Among 11 crystals that contain tin, we searched for one with a minimum direct gap of 0.80 eV, within 0.07 eV, calculating one candidate at a time with PySCF 2.15.1 at the HSE06 level. The crystal structures used in these calculations had previously been relaxed at the PBE level. Each candidate's mean atomic mass, known in advance, is listed below.

| candidate | structure | mean atomic mass (u) |
|---|---|---|
| Si3Sn | P3m1 | 50.74 |
| GeSnO4 | Cmmm | 42.56 |
| ZnSnAs2 | P-4m2 | 83.48 |
| Si3Sn5 | P-43m | 84.73 |
| Si5Sn | P3m1 | 43.19 |
| Si6GeSn | R3m | 44.98 |
| SnSiO4 | F-43m | 35.13 |
| Ca3SnO | Pm-3m | 50.99 |
| SiSn | P-6m2 | 73.40 |
| Si2Sn | P3m1 | 58.29 |
| BaSnO3 | cubic perovskite | 60.81 |

For crystals that contain tin, earlier results indicate that the minimum direct gap is mostly smaller where the mean atomic mass is higher. We use this to guide the choice. A first calculation for Ca3SnO gives 0.47 eV. The value lies below the target, and the next candidate, Si6GeSn, has a lower mean atomic mass of 44.98 u. It yields 0.84 eV. As this value agrees with 0.80 eV within the tolerance, this is the crystal sought, and the search ends here.